The aim of this numerical experiment is to find the pressure at which the band gap of InF3 (R-3c) reaches 8.028 eV, within 0.007 eV, using GLLB-SC calculations in GPAW. As a preliminary step, the crystal structures had been relaxed with r2SCAN, and these structures were then used unchanged. The setup permits computations at 0, 5, 10 and 15 GPa, and no further settings are included in the series.

We begin at 0 GPa, where the calculation yields 7.886 eV. With the first run placed at the outermost setting and its result below the target, every remaining candidate lies on one side. The next step is 5 GPa, and it gives 7.944 eV. A linear estimate based on the two latest runs puts the target near 12.2 GPa. Running at 10 GPa, the nearest available setting, we obtain 8.003 eV. The change moved the value toward the target without reaching it. The next run is therefore made further on, at 15 GPa, and yields 8.032 eV. With this value inside the tolerance, the search is complete after four runs.